Runs with PBE in VASP 6.6.1 are used to find the pressure that brings the change in volume per atom of FeSi (P2_13) to -0.85 %, within 0.10 %. The choice is limited to 2, 4, 6 and 8 GPa, since runs are possible only there.

Starting at 4 GPa, the value is -1.73 %.

The value is too low. With one run the direction is unknown, so a second is made at 2 GPa, giving -0.89 %.

This is within the tolerance, so the search ends after two runs.